### Screening crystals that contain silicon for a given band gap

Using G0W0@PBE in ABINIT 10.8.3, calculate the band gap of 9 crystals that contain silicon one by one until one comes to 0.54 eV within 0.06 eV. Geometries: taken from a prior relaxation with r2SCAN. Candidates with their known mean atomic mass:

```
candidate    structure  mean atomic mass (u)
SiC           wurtzite                    20
Si3Ge             P3m1                    39
Si2GeSn          P-4m2                    62
SiC        zinc blende                    20
SiGe3            P-4m2                    61
SiSn          wurtzite                    73
Si3Sn            P-4m2                    51
SiGe       zinc blende                    50
Si3Ge            P-4m2                    39
```

In earlier results for crystals that contain silicon, a smaller band gap was mostly found together with a higher mean atomic mass. This steers the choice. Run 1: Si3Sn, with a band gap of 0.66 eV. Result above target. Next candidate SiGe3, whose mean atomic mass of 61 u is higher. It gives 0.72 eV. SiGe3 breaks the rule of thumb, moving away from the target. So the mean atomic mass does not settle the matter by itself. Carrying on. Going to a higher mean atomic mass because the value is too high: Si2GeSn, mean atomic mass 62 u, result 0.59 eV. This crystal meets the target of 0.54 eV. Search ended after three runs.